Searching crystals that contain tellurium for a target band gap

Which of 13 crystals that contain tellurium has a band gap of 1.82 eV, within 0.08 eV? The band gap is calculated for one candidate at a time. The calculations use r2SCAN in GPAW. The geometries were not relaxed in this step. They had been relaxed with PBEsol before. For each candidate, the mean atomic mass is known in advance. It is shown below.

| candidate | structure | mean atomic mass (u) |
|---|---|---|
| CdHgTeS | R3m | 118.2 |
| Zn4TeSeS2 | Pm | 66.5 |
| Sn2TeSe | R-3m | 111.0 |
| Ga2Tl2TeSe2S | Fmm2 | 108.2 |
| Cu2GeTe3 | Cc | 97.1 |
| Na3CaYTe4 | P-43m | 78.7 |
| TiTeO4 | Cmmm | 39.9 |
| Y3CuTeSeS3 | P-6 | 70.3 |
| TlMo3Te3 | P6_3/m | 125.0 |
| MgCdTe2 | P3m1 | 98.0 |
| Cd3Te2S | I-4m2 | 104.1 |
| Zn4Te3O | Cm | 82.5 |
| TeO3 | R-3c | 43.9 |

Among crystals that contain tellurium, a higher mean atomic mass mostly goes with a smaller band gap. Earlier results show this. We use it to pick the next candidate. The search begins with Zn4TeSeS2. The band gap is 1.17 eV. This lies below the target. A lower mean atomic mass should help. TeO3 is taken next, with a mean atomic mass of 43.9 u. The result is 1.77 eV. The value lies within the tolerance. The crystal we wanted has been found.